This workflow looks for the pressure that brings the maximum zone-centre phonon frequency without LO shift of CdS (zinc blende) to 280.2 cm⁻¹, with a tolerance of 2.0 cm⁻¹. The calculations use PBEsol in VASP. The set of settings for which runs can be carried out is fixed to 0, 2, 4 and 8 GPa.

Starting at 0 GPa, the calculation returns 234.7 cm⁻¹. Because the first run was made at an extreme setting and came out too low, every remaining choice lies on one side of it. The workflow therefore moves to 4 GPa, and this run returns 259.3 cm⁻¹. A linear estimate from the last two results places the target near 7.4 GPa. The next run is therefore at 8 GPa, the closest setting available, and it gives 280.0 cm⁻¹. The search is complete after three runs, because this value is within the tolerance.